At which pressure does the density of Zr4In2BO (P-3m1) reach 7.284 g/cm³, within 0.020 g/cm³? This section answers the question with PET-OMAD-S calculations in UPET. Keep in mind that the settings are fixed in advance. Only 0, 2, 4, 6 and 8 GPa can be used.

We start at 0 GPa. This gives 7.152 g/cm³. We know that pressure raises the density. With the current value too low, this points to 2 GPa as the next setting, which gives 7.290 g/cm³. That is close enough to 7.284 g/cm³, and no further runs are needed.